Searching crystals that contain titanium for a target maximum zone-centre phonon frequency without LO shift

Which of 15 crystals that contain titanium has a maximum zone-centre phonon frequency without LO shift of 749.4 cm⁻¹, within 20.0 cm⁻¹? We calculate the maximum zone-centre phonon frequency without LO shift for one candidate at a time, with PET-OMat-S in UPET.

The table below shows the volume per atom for each candidate, taken from earlier calculations.

| candidate | structure | volume per atom (Å³) |
|---|---|---|
| Ba2ZrTiO6 | Fm-3m | 14.101 |
| ZrTi3Si4 | Cmc2_1 | 15.728 |
| TiMnSi2 | P2_1 | 13.366 |
| ZrTiSi2 | Pmc2_1 | 16.453 |
| Ti3MoSi4 | Pm | 14.655 |
| TiTaAl2 | P2/m | 17.040 |
| TiNb4CN4 | C2/m | 10.893 |
| Ti2TaCoSi4 | Pmmm | 14.164 |
| Ti3Nb2N5 | Immm | 10.197 |
| Zr3TiAl3Sn | Pm | 19.369 |
| Hf2TiSi6 | C222 | 15.624 |
| TiNbAl2Co4 | R-3m | 12.850 |
| Ti3Fe6Sn2C | P-3m1 | 12.668 |
| ZrTiO4 | Pc | 11.219 |
| TiSi3C4 | P3m1 | 11.191 |

Earlier data on crystals that contain titanium show a trend. Those with a larger volume per atom mostly have a lower maximum zone-centre phonon frequency without LO shift. We let this trend guide the search.

1. First we calculate ZrTiSi2. We get 415.6 cm⁻¹.
2. Below the target. Next comes ZrTiO4, with a smaller volume per atom of 11.219 Å³. It gives 748.0 cm⁻¹.

That matches the target of 749.4 cm⁻¹, and we stop here after two runs.